Screening crystals of the Cu3Au type that contain platinum for a target lattice parameter a

The aim is to find which of 12 crystals of the Cu3Au type that contain platinum has a lattice parameter a of 3.95 Å, within 0.01 Å. The lattice parameter a is calculated for one candidate at a time with PBE in SIESTA. Known values of mean atomic mass for all candidates are listed here.

| candidate | mean atomic mass (u) |
|---|---|
| Au3Pt | 196.5 |
| LuPt3 | 190.1 |
| MnPt3 | 160.0 |
| PdPt3 | 172.9 |
| AlPt3 | 153.1 |
| Ag3Pt | 129.7 |
| GaPt3 | 163.7 |
| Fe3Pt | 90.7 |
| CdPt3 | 174.4 |
| FePt3 | 160.3 |
| Cu3Pt | 96.4 |
| PtRu3 | 124.6 |

For crystals of the Cu3Au type that contain platinum, earlier results link a higher mean atomic mass with a larger lattice parameter a in most cases. Candidates are picked on that basis. PtRu3 is calculated first and gives 3.84 Å. Below target. Next is AlPt3, chosen for its higher mean atomic mass (153.1 u), with the result 3.92 Å. On a linear estimate, the target corresponds to a mean atomic mass of about 163.8 u. Among the candidates not yet tried, GaPt3 is closest with 163.7 u. Its result is 3.95 Å. This is within the tolerance. The search ends after three runs with this crystal.